# A search among crystals of space group I4mm for a chosen volume per atom

The task is to identify, from 11 crystals of space group I4mm, a crystal whose volume per atom equals 12.542 Å³ within 0.600 Å³. I proceed candidate by candidate, calculating the volume per atom with PET-OMat-S in UPET. To guide the search, I use the mean atomic mass, which is known for all candidates and given below.

\begin{tabular}{lr}
\hline
candidate & mean atomic mass (u) \\
\hline
LaGaNi2Si & 70.8 \\
Ti3NbMoN5 & 40.2 \\
Ca3MnReSe7 & 76.2 \\
NiRuSi3 & 48.8 \\
KNa3Ga6 & 52.6 \\
SrPtSn3 & 127.8 \\
CaFe2AsP & 51.5 \\
HfTiVN3 & 53.2 \\
Hf4Si4P2ICl & 87.5 \\
SrPtSi3 & 73.4 \\
CoW2Si3Ge3 & 81.0 \\
\hline
\end{tabular}

In earlier results for crystals of space group I4mm, the mean atomic mass and the volume per atom have mostly risen together, a higher mean atomic mass going with a larger volume per atom. I follow this trend in picking the next candidate. The first candidate is SrPtSn3, with a volume per atom of 27.076 Å³. Too high. The next choice is therefore LaGaNi2Si, with a lower mean atomic mass of 70.8 u. Its result is 17.096 Å³. A straight line through the last two results puts the target at a mean atomic mass of about 44.8 u. Of the remaining candidates, NiRuSi3 comes nearest, at 48.8 u, and it gives 12.718 Å³. I stop here, since this crystal meets the target of 12.542 Å³.